### Screening crystals that contain fluorine for a target volume per atom

We search 11 crystals that contain fluorine for a volume per atom of 14.3 Å³, within 0.3 Å³. One candidate is calculated at a time, with PBE+U in VASP 6.6.1.

Each candidate's mean atomic mass is already known. It is listed below.

```
candidate,structure,mean atomic mass (u)
Cs2TlFeF6,Fm-3m,64
NaLiNiF4,P4_122,24
Zr2MnTlF11,C2/m,43
Li2MnF4,P4_322,21
MnTlSnF7,Cmcm,51
K2MgCoF6,P4/mmm,28
Na2CrOF4,Cmcm,24
Cs4BaNi3F12,R-3m,54
LiMnAlF6,P321,23
Rb4MnCd3F12,R-3m,48
ZrTlCoF7,Cmcm,49
```

In earlier results for crystals that contain fluorine, the mean atomic mass and the volume per atom mostly rise together. A higher mean atomic mass points to a larger volume per atom. This guides the search.

We start with LiMnAlF6. It gives 11.3 Å³. Too low. We pick a candidate with a higher mean atomic mass, Zr2MnTlF11 (43 u). The result is 16.9 Å³. The result is above the target. Next is K2MgCoF6, whose mean atomic mass is lower, at 28 u. It gives 13.6 Å³. After three runs, the search stopped without a hit. The expected range for the mean atomic mass is 28 u to 43 u. This follows from the results and the rule used to pick candidates. No untried candidate is inside this range. The best result was 13.6 Å³, for K2MgCoF6.